Searching over share of Sn replaced by Zr for a target lattice parameter a in TiSn3S8 (R-3m)

Our question: at what share of Sn replaced by Zr does the lattice parameter a of TiSn3S8 (R-3m) reach 7.28 Å, within 0.01 Å? We answer it with optB86b-vdW calculations in VASP 6.6.1. The answer must come from the settings we can actually run. Those are 0, 33.3, 66.7 and 100 %, and only those.

We begin with a run at 33.3 %. It returns 7.34 Å. We are too high, and one point says nothing about the slope. Next we run at 0 %, and get 7.35 Å. The last step went the wrong way. So we go to the other side, to 66.7 %. It gives 7.32 Å. The last step went the right way, but not far enough. So we go further, to 100 %. It gives 7.29 Å. This is within the tolerance, and the search ends. In total we made four runs.